The question is at what share of Te replaced by S the volume per atom of PbTe (rock salt) reaches 31.0 Å³, to within 0.3 Å³. It is answered by calculations with LDA in CP2K. The set-up allows 0, 25, 50, 75 and 100 % only, so any answer has to come from one of these.

First run at 100 %: 24.5 Å³.

Value too low on the first run, at the limit of the range. With only one side left to try, 50 % is the obvious next step. It returns 28.5 Å³.

By a linear estimate the target sits at about 19 %, so the next run is at the nearest available setting, 25 %. Result: 30.3 Å³.

The change was in the right direction but too small, so 0 %, further along, is tried next. It gives 32.0 Å³.

No setting hits the target. 0 % and 25 % are neighbours and 31.0 Å³ lies between their results, but neither is within the tolerance. Closest is 25 % at 30.3 Å³. A straight line between the two reaches 31.0 Å³ at about 15 %.